# Biaxial strain in the (001) plane as a control on the density of ZnPbP2 (I-42d)

This section traces a search for the biaxial strain in the (001) plane at which the density of ZnPbP2 (I-42d) equals 6.100 g/cm³, within 0.009 g/cm³, based on LDA calculations performed in CP2K. No settings other than 0, +1, +2 and +3 % were considered in the runs.

We begin at +3 %, where the calculation yields 5.981 g/cm³. The current value is too low, and the physics offers a clear guide here: stretching a crystal usually lowers its density. Following this, the search turns to +2 %, where the value is 6.036 g/cm³. The last two runs, joined by a straight line, point to roughly +0.8 %. At +1 %, the closest setting available, the value is 6.095 g/cm³. This meets the target of 6.100 g/cm³ within the tolerance, which concludes the search after three runs.